For ZnS (R3m), which biaxial strain in the (0001) plane gives a density of 3.93 g/cm³ within 0.01 g/cm³? Calculations with Stillinger-Weber in LAMMPS decide. Restriction: the setting is limited to 0, +1.5, +3 and +4.5 %.

First result, at 0 %, is 4.10 g/cm³. Result so far: too high. Known relation: stretching a crystal usually lowers its density. Next setting accordingly: +3 %. Value: 3.99 g/cm³.

By a straight line through the last two points, the target lies at about +4.6 %. Next run at +4.5 %, the nearest possible setting, gives 3.94 g/cm³. The target is 3.93 g/cm³, and this result is within the tolerance. Total: three runs.